This search looks for a band gap of 2.1 eV, within 0.1 eV, among 14 crystals that contain aluminium. Each candidate is calculated in turn with rSCAN in GPAW. Structural relaxation preceded these calculations and used PBE. The following table gives the known mean atomic mass for all candidates.

```
candidate,mean atomic mass (u)
Sc2AlN3 (P-3m1),26.5
Al3GaSb2AsP (Pm),62.5
AlP (wurtzite),29.0
Al4CuRh (I422),45.7
Al2SbAs (Pmn2_1),62.7
AlSb (wurtzite),74.4
Al4GaInAs4P2 (Pmm2),54.5
LaLuAl2O6 (I-42m),46.4
Al2GaAs2P (Imm2),50.8
NbAl (WC type),59.9
La2AlCu (P4/mmm),92.1
Al2AsP (P3m1),40.0
AlGa3Sb4 (P3m1),90.4
Al5InP6 (Cm),36.3
```

The choice of candidates follows a trend in earlier results for crystals that contain aluminium. There, a higher mean atomic mass mostly comes with a smaller band gap. Our first candidate, AlP, yields 2.3 eV. Since the value is above the target, we try Al5InP6, with a higher mean atomic mass of 36.3 u. This gives 2.1 eV. This lies within the tolerance, so this crystal is the one looked for.